Among 10 germanium vacancies, the search looks for one with a defect formation energy of 9.69 eV (within 0.40 eV). Each candidate is calculated separately with LDA in VASP.

The table below lists the outward shift of the neighbours of each candidate, taken from earlier calculations.

```
candidate,crystal structure,defect,mean outward shift of neighbours (Å)
GeO2,P3_221,"Ge vacancy, cell of 26 atoms",-0.25
Si3Ge4Sn,P-43m,"Ge vacancy, cell of 31 atoms",-0.43
Si2GeN4,P2_1/m,"Ge vacancy, cell of 27 atoms",0.08
Co4Si3Ge,R3,"Ge vacancy, cell of 31 atoms",-0.05
Mg2TiGeO6,R3,"Ge vacancy, cell of 39 atoms",0.24
Ge3Sn,P3m1,"Ge vacancy (next to 4 Ge), cell of 35 atoms",-0.58
SiGe,R3m,"Ge vacancy (next to 1 Ge and 3 Si), +2.4% biaxial strain in the (0001) plane, cell of 31 atoms",-0.13
Pt6SiGe2,P-62m,"Ge vacancy, cell of 26 atoms",-0.08
Ge3N4,I-43d,"Ge vacancy, cell of 27 atoms",0.00
Zn2GeSnO6,R3,"Ge vacancy, cell of 39 atoms",0.22
```

Among germanium vacancies, earlier results suggest that a larger outward shift of the neighbours mostly goes with a higher defect formation energy. The search uses this to choose the next candidate. For the first candidate, the Ge vacancy in SiGe, the calculation gives 3.64 eV. To bring the result up, the search picks a crystal with a larger outward shift of the neighbours: the Ge vacancy in Mg2TiGeO6 (0.24 Å). It gives 11.55 eV. Drawing a straight line through the last two points gives an outward shift of the neighbours of roughly 0.15 Å for the target, and the nearest remaining candidate, the Ge vacancy in Si2GeN4 (0.08 Å), yields 9.92 eV. The search stops here, since this crystal is the one that was looked for.